We look for a crystal among 10 crystals of space group P6_3mc with an effective electron mass of 0.168 mₑ, to within 0.030 mₑ. Each candidate is calculated separately, using PBE in CP2K. Earlier calculations have already provided the minimum direct gap of these candidates. They are listed here.

```
candidate	minimum direct gap (eV)
MgS	3.220
Al2BN3	4.577
TiSiO4	3.910
Ga2InN3	0.472
ScAl2N3	3.224
ZnS	1.986
VInC2	0.671
TaBC2	0.369
K6ZnS4	1.955
AlNO4	4.092
```

To choose the next candidate, the workflow relies on earlier results for crystals of space group P6_3mc: in these, a larger minimum direct gap mostly comes with a larger effective electron mass. The search begins with AlNO4, whose effective electron mass is 0.713 mₑ. Too high, so we choose a smaller minimum direct gap. The next candidate is MgS (3.220 eV), which gives 0.253 mₑ. The result is above the target. We move to a crystal with a smaller minimum direct gap, ZnS at 1.986 eV, and obtain 0.168 mₑ. This crystal therefore meets the target of 0.168 mₑ, and the search is complete after three runs.